### Setting the in-plane stress of AlGaInP3 (Cm) through the choice of biaxial strain in the (100) plane

We look for the biaxial strain in the (100) plane that brings the in-plane stress of AlGaInP3 (Cm) to 2.6 GPa, to within 0.2 GPa, with MACE-MPA-0 calculations run in MACE. No setting other than -1.6, -0.8, +0.8 and +1.6 % can be run.

Starting point: -1.6 %, giving -2.5 GPa. The current result is too low. Because more stretching needs more tensile stress, the step goes to +0.8 %. It gives 1.3 GPa.

A linear estimate based on the last two runs gives about +1.62 %. The closest setting available is +1.6 %, with 2.5 GPa. The result is close enough to 2.6 GPa, and the search ends here.

Table of the runs described above, in the order made:

\begin{tabular}{lr}
\hline
strain (\%) & in-plane stress (GPa) \\
\hline
-1.6 & -2.5 \\
0.8 & 1.3 \\
1.6 & 2.5 \\
\hline
\end{tabular}